## Crystals that contain gallium: search for a set Young's modulus

Calculations with PET-OMAD-S in UPET 0.3.1 were made for one candidate after another, to find among 11 crystals that contain gallium one with a Young's modulus of 98 GPa within 5 GPa. Earlier calculations had already given the formation energy of every candidate. These values were as follows.

| candidate | structure | formation energy (eV/atom) |
|---|---|---|
| Al2GaSb2As | I-4m2 | -0.2003 |
| Al2Ga3InN6 | R3 | -0.7861 |
| LaZnGaPt | R3m | -0.7399 |
| Ga2SbP | P-4m2 | -0.2037 |
| Ga3In3As2P4 | Cm | -0.2643 |
| ScAlGaInSe6 | R3 | -0.8054 |
| Ga4InP5 | Imm2 | -0.3524 |
| Ga4Ag3 | I4/mmm | 0.0100 |
| Ga3In4Sb7 | R3m | -0.0776 |
| Al3GaAs2P2 | Pm | -0.4621 |
| Y2ScGaN4 | R-3m | -1.4392 |

The choice of candidates followed earlier results for crystals that contain gallium, in which a higher formation energy mostly came with a lower Young's modulus.

Ga3In4Sb7 was calculated first and gave 58 GPa. Since the value was below the target, the search moved to a lower formation energy with Ga4InP5, at -0.3524 eV/atom, which gave 102 GPa. The result matched the target of 98 GPa within the tolerance, so this crystal was the one sought.